Finding a crystal with a given refractive index among crystals that contain aluminium

The aim is to find which of 14 crystals that contain aluminium has a refractive index of 2.302, within 0.050. The refractive index is calculated with PBEsol in VASP, one candidate at a time. For each candidate, the band gap has been computed before. The following table lists these values.

```
candidate	band gap (eV)
Al2InN3 (Immm)	2.48
TaAlO4 (Cmmm)	1.81
AlGaB2N4 (Amm2)	2.99
LiAlC (P6_3/mmc)	1.94
AlSbO3 (R3m)	2.91
AlN (P6_3/mmc)	3.34
Sc2AlN3 (Imm2)	2.29
Al2GaBN4 (Pmm2)	2.62
Al2O3 (I4/mmm)	4.31
ScAlO3 (R-3c)	3.96
AlGaAg2S4 (I-4)	1.39
GaAlP2 (Pmn2_1)	1.43
AlInB2O6 (R-3)	4.05
ScAlCu2O4 (C2/m)	2.01
```

Earlier results for crystals that contain aluminium show that those with a larger band gap mostly have a lower refractive index. This trend guides the choice of the next candidate. The first candidate is Al2InN3, and its refractive index comes out as 2.542. To bring the value down toward the target, we move to a larger band gap with AlGaB2N4, whose band gap is 2.99 eV. Its result is 2.271. This crystal meets the requirement, and the search is complete after two runs.